Finding a crystal with a given band gap among crystals that contain zinc

In this example we search among 11 crystals that contain zinc. The goal is a band gap of 2.871 eV, within 0.100 eV. We run HSE06@PBE calculations in GPAW, one candidate after another. The structures used here were not relaxed with the same method. They were relaxed beforehand with PBEsol.

Each candidate has a known mean atomic mass. The following table lists them.

| candidate | structure | mean atomic mass (u) |
|---|---|---|
| ZnS | P6_422 | 48.72 |
| ZnP2O6 | Cc | 24.81 |
| ZnCd4Te5 | Cm | 115.30 |
| Zn4S3O | Cm | 46.71 |
| ZnBeCd2Se4 | Pmm2 | 76.89 |
| ZnBeO2 | I-42d | 26.60 |
| MgZn4CdO6 | P3m1 | 41.19 |
| ZnPbPF | P4/nmm | 80.64 |
| ZnCdGeSnO6 | R3 | 46.51 |
| Zn6TeS5 | P3m1 | 56.68 |
| MgZn7O8 | Pm | 38.12 |

Earlier results for crystals that contain zinc show a trend. Those with a higher mean atomic mass mostly have a smaller band gap. We use this to guide our choice.

The first candidate is ZnBeO2. Its band gap comes out as 4.646 eV.

The value lies above the target. The next candidate should have a higher mean atomic mass. Zn6TeS5 has 56.68 u, and it gives 1.027 eV.

A straight line through the last two results puts the target at a mean atomic mass of about 41.35 u. Of the remaining candidates, MgZn4CdO6 comes nearest (41.19 u), and it gives 1.799 eV.

The target is higher than this. We move to a crystal with a lower mean atomic mass. That is MgZn7O8, at 38.12 u. The result is 2.819 eV.

Here we have found the crystal we were looking for. No more candidates need checking.